I looked for a crystal among 10 films that contain tellurium with an electron affinity of 3.50 eV, within 0.05 eV, calculating the electron affinity for one candidate at a time with WC in GPAW 26.7.0. The structures used here are those obtained from an earlier relaxation with PBE.

The band gap of each candidate is known from earlier calculations and is listed below.

| candidate | crystal structure | film | band gap (eV) |
|---|---|---|---|
| Ge2Sb2Te5(010) | Cm | 6.1 Å | 0.746 |
| GaAuTeS(11-20) | R3m | 8.5 Å | 1.107 |
| GeSn2Te2Se(11-20) | P3m1 | 6.5 Å | 0.629 |
| TeO2(010) | P2_12_12_1 | 10.2 Å | 2.862 |
| Tl6TeO6(0001) | R-3 | 11.2 Å | 1.699 |
| MgZn2CdTe4(010) | Cm | 4.5 Å | 2.481 |
| CdTe(10-10) | wurtzite | 8.1 Å | 1.329 |
| Pb2TeS(11-20) | R-3m | 8.9 Å | 1.169 |
| BiSbTe2Se(010) | Cm | 8.5 Å | 0.899 |
| InTe(100) | I4/mcm | 12.9 Å | 0.325 |

Among films that contain tellurium, a larger band gap has mostly gone with a smaller electron affinity in earlier results, and I chose candidates accordingly.

The first candidate is Tl6TeO6(0001), whose electron affinity comes out as 2.59 eV. Since the result falls short of the target, the next candidate has a smaller band gap. I took InTe(100) (0.325 eV) and obtained 4.65 eV. Linearly, the last two results suggest a band gap of roughly 1.092 eV. The nearest remaining candidate, GaAuTeS(11-20) (1.107 eV), gives 4.22 eV. To bring the result down, I turned to CdTe(10-10), which has a larger band gap of 1.329 eV. Its result is 4.05 eV. I stopped the search at this point. The results and the search rule put the wanted band gap between 1.329 eV and 1.699 eV, but no untried candidate lies in this interval. Of the crystals I computed, CdTe(10-10) came closest, at 4.05 eV.